# Finding the strain along [110] under uniaxial stress that gives Rh (fcc) a chosen density

Below, the strain along [110] under uniaxial stress is varied for Rh (fcc) until its density lies within 0.010 g/cm³ of 12.731 g/cm³. The calculations were done in the unnamed plane-wave code with PBEsol. Calculations are available only at the following settings: -1, 0, +1 and +2 %.

We start at 0 %, which gives 12.657 g/cm³. The value so far is too low. Since stretching a crystal usually lowers its density, the next run moves to -1 %, which gives 12.725 g/cm³. With this result the target of 12.731 g/cm³ is met, and the search ends.